HSE06+D3 calculations in VASP are used to find at which biaxial strain in the (10-10) plane the density of GaSe (P6_3/mmc) equals 4.792 g/cm³, within 0.020 g/cm³. The accessible settings are limited to -1, 0, +1 and +2 %, and no intermediate values can be run.

The search starts at 0 %, which gives 4.932 g/cm³. Because stretching a crystal usually lowers its density, a value that is too high indicates which side to search next. The choice is +1 %, giving 4.836 g/cm³.

A run further on, at +2 %, follows because the last step went the right way but stopped short. It gives 4.754 g/cm³. Results for the neighbouring settings +1 % and +2 % lie on either side of the target of 4.792 g/cm³, and both miss the tolerance. Closest is +2 %, which gives 4.754 g/cm³. A linear estimate between the two puts the target at about +1.5 %.